The task is to determine at which share of Cd replaced by Mg the transverse speed of sound of CdS (zinc blende) comes to 2.423 km/s within 0.060 km/s. Each run is an HSE06 calculation in the unnamed code. Only the settings 0, 25, 50, 75 and 100 % are open to calculation, so the search proceeds over this list alone.

A first calculation at 100 % yields 3.199 km/s. With the first setting taken from one end of the range, the value it gives is too high, and so the search can only continue in one direction. Moving on to 75 %, we obtain 2.708 km/s. The straight line through the two latest runs meets the target at about 60 %. Taking the nearest available setting, 50 %, we find 2.389 km/s. The result lies within the tolerance, and the search for 2.423 km/s is complete after three runs.